Among 13 crystals of four elements, one is to be found whose minimum direct gap equals 2.50 eV within a tolerance of 0.10 eV. The candidates are calculated one after another, with PBE+D3(BJ) in CP2K 2026.2. The calculations were performed on structures previously relaxed with PBEsol. The mean atomic mass of each candidate is already known and is listed below.

\begin{tabular}{lrr}
\hline
candidate & structure & mean atomic mass (u) \\
\hline
Ba3Na3BiP2 & P-6 & 83.5 \\
K3NaTe2O6 & P-3 & 41.0 \\
Ag2P2Te3S3 & Cm & 75.7 \\
Zn2CdTeSe2 & P3m1 & 88.1 \\
AgBi2S3Br & P2\_1/m & 100.3 \\
Zn2SiSnO6 & R3 & 37.4 \\
LiP2HO6 & R32 & 16.6 \\
BaZnSO & Cmcm & 62.7 \\
NaP2HO6 & R32 & 18.2 \\
LiAgSb2F12 & R-3m & 36.6 \\
Ag2HIO & Pnma & 71.9 \\
KLaSn2O6 & P4/mmm & 51.1 \\
Si6GeSnO16 & C2 & 25.7 \\
\hline
\end{tabular}

For crystals of four elements, earlier results indicate that the minimum direct gap is mostly smaller where the mean atomic mass is higher. This trend is used in choosing the next candidate.

1. For Zn2CdTeSe2, taken first, the minimum direct gap comes out as 0.59 eV.
2. The value lies below the target. A candidate with a lower mean atomic mass is therefore needed, and Zn2SiSnO6, with 37.4 u, is calculated, giving 2.46 eV.

This crystal meets the target within the tolerance, and no further candidates are examined after two runs.